**Choice of strain along [0001] under uniaxial stress for a target mean nearest-neighbour distance in Zn3CdO4 (P3m1)**

Problem: at which strain along [0001] under uniaxial stress does the mean nearest-neighbour distance of Zn3CdO4 (P3m1) reach 1.9809 Å, within 0.0007 Å? Calculations with PET-OMAD-S+D3(BJ) in UPET answer this. The set of settings for which results can be obtained is limited to 0, +1.5, +3 and +4.5 %.

A first calculation at 0 % returns 1.9735 Å.

The value so far is too low. Since stretching a crystal usually moves its atoms apart, the next run uses +3 %. It gives 1.9810 Å. The deviation from the target 1.9809 Å is within the tolerance. The search ends here.